We seek the share of Ta replaced by V that brings the maximum gap near the Fermi level of Ta2O5 (Pmmn) to 4.01 eV. The tolerance is 0.03 eV. Calculations use HISS+SOC in the unnamed plane-wave code. Calculations are available only at 0, 6.25, 12.5 and 25 %.

We start at 12.5 %. This gives 3.92 eV. This falls short of the target. A single run gives no direction. At 6.25 %, the result is 4.01 eV. This is within the tolerance of the target, so the search stops.